Aim: among 9 crystals of two elements, find one with a mean nearest-neighbour distance of 2.716 Å (tolerance 0.020 Å). Each candidate is calculated in turn with PBE, using CP2K.

Known mean atomic mass for all candidates:

| candidate | structure | mean atomic mass (u) |
|---|---|---|
| Al4Pt | Ccce | 61 |
| TaAl2 | P6/mmm | 78 |
| Ti5Nb | Pmm2 | 55 |
| SiSn | rock salt | 73 |
| Si11Ge | C2 | 32 |
| CaSn3 | Cu3Au type | 99 |
| V3Sn | P6_3/mmc | 68 |
| GeO2 | I-42d | 35 |
| MnPt | P4/mmm | 125 |

Earlier results for crystals of two elements show that those with a higher mean atomic mass mostly have a larger mean nearest-neighbour distance. Used this to choose the next candidate.

Began with CaSn3 and got 3.398 Å. That is above the target. Moved to a lower mean atomic mass with Ti5Nb, at 55 u. Result: 2.718 Å. Match found: this is the crystal that was looked for. Search closed.